Target density of states near the Fermi level within crystals that contain titanium: candidate search

From 14 crystals that contain titanium, a crystal with a density of states near the Fermi level of 0.72 states/eV per atom, within 0.05 states/eV per atom, is to be found. Candidates are calculated singly with TPSS in VASP 6.6.1. From previous calculations, the mean nearest-neighbour distance is available for each candidate. These values are given below.

```
candidate    structure  mean nearest-neighbour distance (Å)
TiMoC             P3m1                                2.119
TiCu3       Cu3Au type                                2.646
TiRu         CsCl type                                2.652
TiPt         CsCl type                                2.735
Ti3Zn       Cu3Au type                                2.807
TiTa            P4/mmm                                2.778
TiMoGe            P3m1                                2.626
TiIrWMo          F-43m                                2.701
TiNbSi2Ge2        F222                                2.596
Ti2PdPtSi4          Pm                                2.467
TiMoSi            P3m1                                2.547
TiNbCrN3          Imm2                                2.092
TiTaSi2Ge2        F222                                2.569
TiNbVN3           Imm2                                2.102
```

Earlier results for crystals that contain titanium show that those with a larger mean nearest-neighbour distance mostly have a higher density of states near the Fermi level. This is used to guide the choice of candidates.

A density of states near the Fermi level of 0.25 states/eV per atom is obtained for TiRu, the first candidate. Since the value is too low, TiTa is calculated next for its larger mean nearest-neighbour distance of 2.778 Å. The result is 1.53 states/eV per atom. A straight line through the last two results puts the target at a mean nearest-neighbour distance of about 2.698 Å. TiIrWMo comes nearest among those left (2.701 Å) and gives 0.76 states/eV per atom. TiIrWMo meets the target of 0.72 states/eV per atom with 0.76 states/eV per atom, after three runs.